Here the goal is a density of 5.0 g/cm³, to within 0.2 g/cm³, among 11 crystals of space group P3m1 that contain oxygen. I did the calculations one by one with PBEsol in VASP. The mean atomic mass is already known for every candidate, as listed below.

\begin{tabular}{lr}
\hline
candidate & mean atomic mass (u) \\
\hline
Cu2SeO & 55.52 \\
CdSiCO & 42.13 \\
TiSn3O8 & 44.33 \\
InCdCuO3 & 56.46 \\
MgCo3O4 & 33.14 \\
LaY2ScO6 & 45.77 \\
TiGe3O8 & 32.81 \\
La3AlO6 & 53.97 \\
TiSi3O8 & 21.68 \\
YAlO3 & 32.78 \\
Zn3Hg3Te5O & 120.99 \\
\hline
\end{tabular}

For crystals of space group P3m1 that contain oxygen, earlier results show that those with a higher mean atomic mass mostly have a higher density, so I used that to guide the choice.

1. First I calculated Zn3Hg3Te5O and got 7.1 g/cm³.
2. With the value too high, the next candidate is InCdCuO3, with a lower mean atomic mass (56.46 u). It yields 7.7 g/cm³.
3. That result for InCdCuO3 goes against the trend, so the mean atomic mass alone doesn't decide it. I continued from this point. With the value too high, the next candidate is TiSi3O8, with a lower mean atomic mass (21.68 u). It yields 1.9 g/cm³.
4. Linearly, the last two results point to a mean atomic mass of about 40.27 u. The nearest remaining crystal is CdSiCO with 42.13 u. It comes out at 5.0 g/cm³.

This crystal is the one I was searching for.